## Finding the biaxial strain in the (110) plane at which Si (diamond) reaches a target minimum direct gap

Calculations with G0W0@PBE in ABINIT were used to determine the biaxial strain in the (110) plane at which Si (diamond) attains a minimum direct gap of 2.988 eV, within 0.030 eV. For the geometries, we relied on an earlier relaxation with PBEsol. Within this study, runs can be made at 0, +0.75, +1.5 and +2.25 % and at no other setting.

Our initial setting of 0 % gives 3.179 eV. +0.75 % was tried next, because the first run, made at the end of the range of settings, gave a value that was too high and left candidates on one side only. It gave 3.039 eV. Moving further in the same direction, to +1.5 %, yields 2.904 eV. The search ended without a match. Although the target of 2.988 eV falls between the results for +0.75 % and +1.5 %, which are adjacent settings, both lie outside the tolerance. Of the two, +0.75 % comes closest (3.039 eV). A straight line between them reaches the target at roughly +1.03 %.